This section searches 8 crystals of three elements for one whose effective hole mass is 2.9 mₑ, within 0.1 mₑ. Each candidate is calculated in turn with PBEsol in VASP. Values of the band gap for all candidates come from earlier calculations and are shown here.

\begin{tabular}{lrr}
\hline
candidate & structure & band gap (eV) \\
\hline
Li3AsO4 & Pmn2\_1 & 4.241 \\
CsPbBr3 & cubic perovskite & 1.430 \\
BaSi2O5 & C2/m & 3.548 \\
Al3InN4 & Pm & 2.073 \\
LaNbSe4 & I4\_1/a & 0.725 \\
TaVO5 & P2\_1/m & 1.539 \\
Ti3Cd2O8 & R-3m & 1.735 \\
Ga3P2N & Cc & 1.073 \\
\hline
\end{tabular}

Among crystals of three elements, a larger band gap has mostly gone with a larger effective hole mass in earlier results, and the search uses this as a guide.

The first candidate is Ga3P2N, and its effective hole mass comes out as 0.3 mₑ. The result is too low. Turning to a larger band gap, the next candidate is Li3AsO4 (4.241 eV), which gives 2.9 mₑ. This matches the target of 2.9 mₑ, so the search stops with this crystal.